This report covers a search for the biaxial strain in the (001) plane that gives Ba2CrHgS4 (P4/mmm) an in-plane stress of −3.5 GPa within 0.3 GPa, based on PBEsol calculations in the unnamed code. The search is confined to -3, -1.5, +1.5 and +3 %, since runs are possible at these settings only.

The first run, at +3 %, gives 2.7 GPa. Status: the value is too high. It is known that more stretching needs more tensile stress. Setting −1.5 % lies on the side this indicates, and its result is −1.7 GPa. The last two runs, joined by a straight line, point to roughly −3.3 %. Run at −3 %: −3.7 GPa. That meets the target of −3.5 GPa within the set tolerance, so no further runs are needed.